Searching films that contain palladium for a target work function

We search 11 films that contain palladium for a work function of 5.0 eV within 0.1 eV, calculating each candidate separately with PBEsol in SIESTA.

Earlier calculations give the mean nearest-neighbour distance of each candidate, listed below.

| candidate | crystal structure | film | mean nearest-neighbour distance (Å) |
|---|---|---|---|
| NiPdGe2(100) | Pmn2_1 | 7.0 Å | 2.38 |
| Ni2Pd3(111) | – | 11 Å, Ni at the surface | 2.57 |
| NiPdBi2(11-20) | P-3m1 | 6.4 Å | 2.68 |
| Li4NiPdAs4(100) | C2/m | 6.3 Å | 2.53 |
| LiCuPd2(110) | Heusler | 6.4 Å | 2.50 |
| La2Au3Pd(110) | – | 8 Å, Pd at the surface | 2.76 |
| PdPb2(101) | I4/mcm | 11.1 Å | 2.86 |
| Pd3Pt2(001) | Immm | 13.9 Å | 2.70 |
| CoPdSn2(10-10) | P-3m1 | 13.6 Å | 2.57 |
| PdPtSi(100) | I-4m2 | 8.0 Å | 2.42 |
| PdBi2(110) | C2/m | 8.2 Å | 2.79 |

Earlier results for films that contain palladium show that those with a larger mean nearest-neighbour distance mostly have a smaller work function. This guides the choice among the candidates. First, we calculate Ni2Pd3(111) and obtain 4.5 eV. Too low, so we choose PdPtSi(100), whose mean nearest-neighbour distance is smaller at 2.42 Å. Its result is 5.0 eV. With this result inside the tolerance, the search is complete.